Here's a search for the shear strain between [010] and [100] at which HfTiSi2 (P2_1/m) has a mean nearest-neighbour distance of 2.518 Å (tolerance 0.001 Å). All runs are CHGNet 0.3.0, done in the chgnet package. Keep in mind that runs are only possible at 0, +1.12, +2.25 and +3.38 %, so the answer has to be one of those settings.

First run: +1.12 %, giving 2.525 Å. The value is above the target, but a single run doesn't show the direction. A second run at +3.38 % gives 2.510 Å. The linear estimate from the last two runs is about +2.2 %. I used the nearest available setting, +2.25 %, and got 2.518 Å. Good enough, as it's inside the tolerance, and the search ends there.